Which of 10 crystals that contain niobium has a volume per atom of 16.44 Å³, within 0.30 Å³? The volume per atom is calculated with r2SCAN in the unnamed plane-wave code, one candidate at a time. Each candidate's mean atomic mass is known beforehand and is given here.

\begin{tabular}{lr}
\hline
candidate & mean atomic mass (u) \\
\hline
Ta3Nb (P4/mmm) & 158.94 \\
NbO2 (Pbca) & 41.63 \\
Nb2N (P-31m) & 66.61 \\
TiNbGe (P-62m) & 71.13 \\
Nb2VN3 (P-6m2) & 46.46 \\
Ti5NbO10 (Amm2) & 30.76 \\
Ti2NbMoN4 (Cmmm) & 42.58 \\
Nb3C2 (P-3m1) & 60.55 \\
Nb3W5 (Im-3m) & 149.74 \\
YNbBe2Si2 (P-3m1) & 42.67 \\
\hline
\end{tabular}

For crystals that contain niobium, earlier results indicate that the volume per atom is mostly larger where the mean atomic mass is higher. The choice of candidates follows this.

For the first candidate, Nb2VN3, the volume per atom comes out as 10.13 Å³. Being below the target, this calls for a higher mean atomic mass. Nb3W5, at 149.74 u, gives 16.56 Å³. This crystal meets the target of 16.44 Å³ within the tolerance, and the search stops.